The aim is to find, among 10 crystals that contain magnesium, one with an effective hole mass of 0.29 mₑ (tolerance 0.07 mₑ). Candidates are calculated one by one using PBEsol in VASP. Earlier calculations give the following values of band gap for the candidates:

```
candidate,structure,band gap (eV)
Mg2Cd2Te3Se,C2,1.4
NaLaMg4Bi4,P2/m,0.5
MgNb2O6,Pbcn,3.6
MgMnS2,R3m,0.5
MgCd7Se2S6,P3m1,0.8
MgCd2HgTe4,Pm,0.6
Mg2Zn3O5,Cm,1.5
Mg6Te4SeS,C2/m,0.4
Mg4AsBr4Cl,P-6,1.8
MgCd2Se2S,Cmc2_1,1.4
```

Earlier work on crystals that contain magnesium suggests that their band gaps and effective hole masses mostly rise together, a larger band gap going with a larger effective hole mass. That guided the selection here. First candidate: Mg2Zn3O5, 0.77 mₑ. With the result too high, the next choice is MgCd7Se2S6, which has a smaller band gap (0.8 eV). The calculation gives 0.34 mₑ. That matches 0.29 mₑ closely enough, so the search stops after two runs.